For 14 crystals of three elements, the aim is to find one with a minimum direct gap of 0.68 eV (tolerance 0.10 eV). The minimum direct gap was obtained one candidate at a time, using PBEsol in CP2K 2026.2.

For each candidate, formation energy is already known from earlier calculations and is listed here:

\begin{tabular}{lrr}
\hline
candidate & structure & formation energy (eV/atom) \\
\hline
GaInO3 & R3c & -1.724 \\
AgNbO3 & Cmcm & -1.861 \\
Li3ICl2 & I4/mmm & -1.683 \\
Tl3AsSe3 & R3m & -0.253 \\
PbZrO3 & cubic perovskite & -2.492 \\
Zr2Hf3O10 & I4/mmm & -3.604 \\
ZrTiO4 & I-4m2 & -3.282 \\
CaTiO3 & I4/mcm & -3.259 \\
HfGe2N4 & Pm & -0.616 \\
KNbO3 & P4mm & -2.592 \\
NaNbO3 & R3c & -2.544 \\
Pb3Te2Se & C2/m & -0.424 \\
Sc2CdO4 & R3m & -2.826 \\
Hf3SnO8 & I-42m & -3.128 \\
\hline
\end{tabular}

Previous results on crystals of three elements were used as a guide. For these, a higher formation energy has mostly been accompanied by a smaller minimum direct gap.

A first calculation for CaTiO3 yields 2.30 eV. Too high a value is obtained, so the search moves to a higher formation energy. AgNbO3, at −1.861 eV/atom, gives 0.71 eV. With the target of 0.68 eV matched within tolerance, the search ends at this crystal after two runs.